### Effective hole mass across crystals of space group R3m: locating a wanted value

The task is to find which of 10 crystals of space group R3m has an effective hole mass of 0.42 mₑ, within 0.05 mₑ. The effective hole mass is calculated for one candidate at a time with r2SCAN+rVV10 in VASP 6.6.1. The table below lists the minimum direct gap of every candidate, as known from earlier calculations.

| candidate | minimum direct gap (eV) |
|---|---|
| MoSe2 | 1.553 |
| BiSbSe3 | 0.356 |
| GeSb2Te2S2 | 0.974 |
| MoS2 | 1.800 |
| Ga2SeS | 1.747 |
| BAsN2 | 1.581 |
| ZnSiN2 | 1.132 |
| GeSnTeS | 0.458 |
| MoTe2 | 1.147 |
| Ga2TeSe | 0.867 |

For crystals of space group R3m, earlier results suggest that the effective hole mass is mostly larger when the minimum direct gap is larger. The choice of candidates follows this trend.

First up is ZnSiN2, with a result of 0.68 mₑ. That is too high, so the next candidate has a smaller minimum direct gap: Ga2TeSe, with 0.867 eV. It gives 0.27 mₑ. A linear estimate based on the last two results points to a minimum direct gap of about 0.964 eV. The nearest candidate still available is GeSb2Te2S2, with 0.974 eV. It gives 0.37 mₑ. This crystal therefore meets the target of 0.42 mₑ, and the search is complete after three runs.